Here the Fermi velocity of MoB (Cmcm) should come out at 5.771 ×10⁵ m/s, within 0.010 ×10⁵ m/s. The unknown is the biaxial strain in the (100) plane. We search for it with PBEsol runs in FLEUR. The structures were relaxed beforehand with r2SCAN. The available settings are 0, +1.2, +2.4 and +3.6 %. No others can be run.

To begin, we take 0 %. This yields 5.805 ×10⁵ m/s. Starting at an extreme setting gave a value that was too high. Only one direction is now open. The next run uses +2.4 % and returns 5.687 ×10⁵ m/s. A linear estimate from the last two points puts the target near +0.7 %. We run at +1.2 %, the closest setting on offer, and get 5.773 ×10⁵ m/s. This is within the tolerance, so the search ends.